**Screening of crystals that contain gallium for density of states near the Fermi level**

The task is to identify which of 8 crystals that contain gallium has a density of states near the Fermi level of 0.28 states/eV per atom, within 0.01 states/eV per atom. The density of states near the Fermi level is calculated for one candidate at a time with r2SCAN in VASP. The crystal structures used here had previously been relaxed with PBE+D3(BJ). For all candidates, the mean atomic mass is available in advance, as given in the following table.

```
candidate     structure  mean atomic mass (u)
Ga2Te3             R-3m                   104
GaIn2Te4           P3m1                   116
Ga2PN             P-6m2                    46
Ga2Sb2Te3Se3         Cm                   100
TaGaSe4            P2/m                    94
Ga2B3AsN4           R3m                    30
GaB3P2N2           P3m1                    24
GaInO2              R3m                    54
```

Within crystals that contain gallium, earlier results show a higher density of states near the Fermi level for most of those with a higher mean atomic mass. This serves as a guide in choosing among the candidates.

The search begins with Ga2Sb2Te3Se3. Its density of states near the Fermi level is calculated as 0.12 states/eV per atom.

With the result too low, a candidate with a higher mean atomic mass is selected, namely GaIn2Te4 at 116 u. It yields 0.47 states/eV per atom.

A linear estimate from the last two results places the target near a mean atomic mass of 107 u. The closest remaining candidate is Ga2Te3, at 104 u. Its result is 0.28 states/eV per atom.

This crystal matches the target of 0.28 states/eV per atom within the tolerance. The search ends after three runs.